Which of 8 crystals that contain copper has an elastic constant C13 of 123.46 GPa, within 3.00 GPa? The elastic constant C13 is calculated with PBEsol in the unnamed plane-wave code, one candidate at a time.

Previous calculations provide the volume per atom for all candidates:

<table>
<tr><th>candidate</th><th>structure</th><th>volume per atom (Å³)</th></tr>
<tr><td>Y3Zn2Cu</td><td>P4/mmm</td><td>21.20</td></tr>
<tr><td>Sc2CuAgS4</td><td>I-42m</td><td>21.59</td></tr>
<tr><td>ZrZnCu2Se4</td><td>I-4</td><td>22.48</td></tr>
<tr><td>ZrTaCu</td><td>I4mm</td><td>16.91</td></tr>
<tr><td>Cu2HgGeTe4</td><td>I-42m</td><td>27.96</td></tr>
<tr><td>TiTaCu</td><td>P4/nmm</td><td>15.14</td></tr>
<tr><td>Al4CuRu</td><td>I422</td><td>15.06</td></tr>
<tr><td>GaCu2</td><td>I4/mmm</td><td>12.42</td></tr>
</table>

Among crystals that contain copper, a larger volume per atom mostly goes with a lower elastic constant C13, according to earlier results. The search uses this as a guide.

Y3Zn2Cu is calculated first. The result is 51.56 GPa.

That is too low, so the next candidate has a smaller volume per atom: GaCu2, with 12.42 Å³. It gives 124.28 GPa.

This crystal is the one that was looked for, and the search ends after two runs.